Reaching a chosen volume per atom in ZrHfNb2O8 (Pmm2) by adjusting the biaxial strain in the (001) plane

At which biaxial strain in the (001) plane does ZrHfNb2O8 (Pmm2) attain a volume per atom of 11.48 Å³, within 0.02 Å³? PBE calculations in VASP address this. Within this study, simulations are restricted to 0, +0.75, +1.5 and +2.25 %.

Starting from 0 %, the result is 11.08 Å³. At this stage the result is too low. It is known that stretching a crystal usually gives it more volume. The search therefore moves to +1.5 %, which yields 11.34 Å³. A straight line through the last two runs reaches the target near +2.31 %. The nearest available setting, +2.25 %, gives 11.47 Å³. This value is within the tolerance, and the search stops here after three runs.